### Finding the biaxial strain in the (001) plane that gives TiO2 (I4_1/amd) a target strain normal to the plane

We ask at which biaxial strain in the (001) plane the strain normal to the plane of TiO2 (I4_1/amd) reaches 1.592 %, within 0.100 %, and answer with Buckingham calculations in LAMMPS. Runs are available at -1.5, -0.75, +0.75 and +1.5 % and at no other setting.

A first calculation at +1.5 % gives −1.338 %. With the value too low, the study turns to the side that the physics favours, because a crystal that is stretched in a plane usually gets thinner across it. It runs +0.75 % and obtains −0.705 %. A straight line through the last two runs reaches the target at about −1.97 %. The nearest available setting, −1.5 %, gives 1.660 %. This is within the tolerance, so the search ends.